For AuTe2I (Pmma), we seek the biaxial strain in the (001) plane that brings the density to 7.11 g/cm³, allowing a deviation of 0.02 g/cm³. The values come from CP2K calculations with PBE. Calculations are available at -2.4, -1.2, 0, +1.2 and +2.4 % and at no other settings.

The search opens with a run at 0 %, which gives 7.30 g/cm³. With the current result too high, the next step follows from the fact that stretching a crystal usually lowers its density. That step is +2.4 %, and its value is 7.11 g/cm³. This lies within the tolerance of the target, and the search ends after two runs.